In this part I wanted to find out at which strain along [111] under uniaxial stress the volume per atom of GaAs (zinc blende) reaches 22.845 Å³, within 0.030 Å³. To answer this I ran calculations with HSE06 in VASP. The settings available to me were 0, +1.2, +2.4 and +3.6 %, and no others.

My first run, at +3.6 %, gave 23.426 Å³. The value so far was too high. Since stretching a crystal usually gives it more volume, I moved to +2.4 %, which gave 23.228 Å³.

Using the last two runs for a linear estimate, I expected the target at roughly +0.1 %. At 0 %, the closest setting I had, the result was 22.856 Å³. Because this result is within the tolerance of the target, I did not need any further runs.